We looked for the biaxial strain in the (010) plane that brings the in-plane stress of Ti3VSi2Ge2 (Pm) to 4.94 GPa, with a tolerance of 0.60 GPa, using vdW-DF-cx in SIESTA 5.4.2. The calculations could be done at -2.4, -1.2, +1.2 and +2.4 % only.

We started at −1.2 % and got −3.09 GPa. So far the value is too low. We know that more stretching needs more tensile stress, so the next step was +2.4 %, which gave 5.23 GPa. This meets the target of 4.94 GPa within the tolerance, which ends the search.